For TiCu (WC type), the biaxial strain in the (0001) plane is varied until the volume per atom is within 0.020 Å³ of 13.593 Å³. All runs use PBEsol in VASP. The data set contains runs at -2.4, -1.6, -0.8 and 0 % and at no other settings.

Run 1: 0 %, result 13.754 Å³. -0.8 % is chosen next. The value so far is too high, and stretching a crystal usually gives it more volume. The run with -0.8 % gives 13.602 Å³. That lies within the tolerance, so no further runs are made.